A crystal of specified density from crystals that contain cadmium

The 12 crystals that contain cadmium are searched for a density of 6.866 g/cm³, within 0.100 g/cm³, by calculating one candidate at a time with PET-OMAD-S in UPET. Each candidate's mean atomic mass is known beforehand and listed below.

```
candidate    structure  mean atomic mass (u)
Cd2HgTe3        Cmc2_1                   135
Be3Cd5Te8           Cm                   101
Al3GaCd2S8          C2                    45
ZnCdHgSe3         Imm2                   103
CaLi10Cd        P6/mmm                    18
Cd6HgTe7           R3m                   126
HgCdSe2          P-4m2                   118
Cd6AsP3           R-3m                    84
Mg5CdS6           C2/m                    36
Zn3Cd3Se2S4       P3m1                    68
ZnCd2HgSe4       P-4m2                   101
BeCd3SeS3          R3m                    65
```

The choice is guided by earlier results for crystals that contain cadmium: where the mean atomic mass is higher, the density is mostly higher as well.

The first candidate is BeCd3SeS3, with a density of 4.749 g/cm³.

To bring the value up, HgCdSe2 with a higher mean atomic mass (118 u) is calculated next: 6.869 g/cm³.

The result is within the tolerance, and this crystal is the one sought.